Among 14 crystals of space group R3, the task is to find one with a band gap of 3.1 eV, within 0.2 eV. Candidates were run with G0W0@PBE in VASP, one by one. The crystal structures were relaxed beforehand with PBEsol, a different method from the one used for the values here. Below are the candidates with their mean atomic mass, a property known in advance.

```
candidate   mean atomic mass (u)
Al3GaO6                    24.67
AlGaIn2S6                  51.87
Li2VBiO6                   36.98
ZnCdGe2O6                  41.90
Fe3RuC4                    39.58
MgTiBi2S6                  68.25
ScAl2InSe6                 68.76
AlGa2InS6                  47.36
AlGa3S6                    42.85
TiZn2SnO6                  39.33
Os4Si3Ge                  114.73
HfZn2SiO6                  43.33
Na2TaNbO6                  41.58
ZnCdSn2O6                  51.12
```

For crystals of space group R3, previous calculations suggest a simple rule: where the mean atomic mass is higher, the band gap is mostly smaller. The next candidate is picked accordingly.

First in line is Fe3RuC4. Its band gap is 0.3 eV. Since the value is too low, the next candidate should have a lower mean atomic mass. That is Li2VBiO6, at 36.98 u, and it yields 2.3 eV. Below the target, so the search turns to a lower mean atomic mass. For Al3GaO6, with a mean atomic mass of 24.67 u, the result is 7.3 eV. The search ends without a crystal to report. Its rule and the results so far say the mean atomic mass should lie between 24.67 u and 36.98 u, yet every candidate left untried falls outside that range. The nearest result was 2.3 eV, for Li2VBiO6. The target had been 3.1 eV, and three runs were made in total.